### Zr2SN2 (P-3m1): setting lattice thermal conductivity at 300 K by pressure

At which pressure does Zr2SN2 (P-3m1) reach a lattice thermal conductivity at 300 K of 19.15 W/(m K), within 0.60 W/(m K)? Runs with PBEsol in Quantum ESPRESSO answer this. Only 0, 2, 4 and 8 GPa are open for calculation.

The first calculation, at 0 GPa, returns 15.02 W/(m K).

Starting at an end of the range gave a value that was too low. That leaves settings on one side only. The next run uses 2 GPa and gives 16.54 W/(m K).

Drawing a line through the last two results gives about 5.4 GPa. At 4 GPa the result is 18.11 W/(m K).

The last step helped but fell short. Going on to 8 GPa gives 21.05 W/(m K).

Result of the search: no setting fits. The neighbours 4 GPa and 8 GPa bracket 19.15 W/(m K), but both lie outside the tolerance. Closest is 4 GPa with 18.11 W/(m K). A straight line through both results crosses 19.15 W/(m K) at roughly 5.4 GPa.